This section determines, by PBEsol+D3(BJ) calculations in GPAW, the shear strain between [0001] and [11-20] that brings the minimum direct gap of B6As (R-3m) to 2.590 eV with a tolerance of 0.010 eV. The crystal structures were relaxed beforehand with PBEsol, a different method from the one used for the values here. The available runs are restricted to 0, +0.75, +1.5 and +2.25 %.

At +2.25 %, the starting point, the result is 2.456 eV. The first run was made at one end of the range of settings, and its value came out too low. Only settings on one side of it therefore remain, so +0.75 % was run next, giving 2.592 eV. This is within tolerance of the target, so the search ends here. Interpolation between the results puts the setting for exactly 2.590 eV at approximately +0.772 %.